### Screening bismuth-doped crystals for a target substitution energy

Which of 13 bismuth-doped crystals has a substitution energy of 8.829 eV, within 0.200 eV? The substitution energy is calculated with PET-MAD-S 1.6 in UPET 0.3.1, one candidate at a time. Each candidate's change in volume per atom, known from earlier calculations, is shown in the table.

| candidate | crystal structure | defect | change in volume (%) |
|---|---|---|---|
| MoP | WC type | Bi-doped, cell of 36 atoms | 3.31 |
| WSiGe | Amm2 | Bi-doped, cell of 24 atoms | 3.70 |
| Ag3AsS4 | P-43m | Bi-doped, cell of 32 atoms | 2.76 |
| Sn2Pb3Se3S2 | Cm | Bi-doped, cell of 30 atoms | 1.30 |
| Pb5TeSeS3 | R3m | Bi-doped, cell of 40 atoms | -0.07 |
| SrNiCuAs2 | I-4m2 | Bi-doped, cell of 25 atoms | 3.21 |
| TiNb2MoN4 | P-6m2 | Bi-doped, cell of 32 atoms | 3.44 |
| TiN | rock salt | Bi-doped, cell of 32 atoms | 4.43 |
| Mg2MoN2Cl | P-6m2 | Bi-doped, cell of 24 atoms | 6.78 |
| Al2Ga4SbAs5 | Pm | Bi-doped, cell of 48 atoms | 0.38 |
| NbSiAs | P4/nmm | Bi-doped, cell of 24 atoms | 2.56 |
| TaWMoN3 | P3m1 | Bi-doped, cell of 24 atoms | 4.42 |
| Zn4Hg2Te3Se3 | P3m1 | Bi-doped, cell of 36 atoms | 0.32 |

The choice is guided by earlier results for bismuth-doped crystals: where the change in volume per atom is larger, the substitution energy is mostly higher too. A first calculation, for Bi-doped MoP, returns 5.627 eV. Too low. Turning to a larger change in volume per atom, the next candidate is Bi-doped TiN (4.43 %), which gives 8.937 eV. This is the crystal that was looked for. It meets 8.829 eV, and the search needed two runs.